The question was which of 10 crystals of space group P-43m comes to a transverse speed of sound of 3.16 km/s, within 0.06 km/s. I calculated the transverse speed of sound one candidate at a time with PET-OMAD-S in UPET. For each candidate, the mean nearest-neighbour distance is known from earlier calculations. Here they are:

| candidate | mean nearest-neighbour distance (Å) |
|---|---|
| Si3Ge4Sn | 2.44 |
| Cd4TeSe3 | 2.66 |
| Al4As3N | 2.16 |
| Ga3AlAs4 | 2.46 |
| InB3As4 | 2.20 |
| Mg3ZnS4 | 2.38 |
| Mg3ZnTe4 | 2.70 |
| Si4Ge3Sn | 2.43 |
| MgZn3S4 | 2.34 |
| Mg3ZnSe4 | 2.50 |

Since earlier results for crystals of space group P-43m show that a larger mean nearest-neighbour distance mostly comes with a lower transverse speed of sound, I let this guide the choice. To begin with I took Ga3AlAs4, which gave 2.76 km/s. This was too low, which called for a smaller mean nearest-neighbour distance. I chose MgZn3S4 at 2.34 Å, and the result was 2.78 km/s. That is too low, so next I took a crystal with a smaller mean nearest-neighbour distance: InB3As4, whose mean nearest-neighbour distance is 2.20 Å. It gave 3.13 km/s. That matches 3.16 km/s, so this crystal is the one the search was after.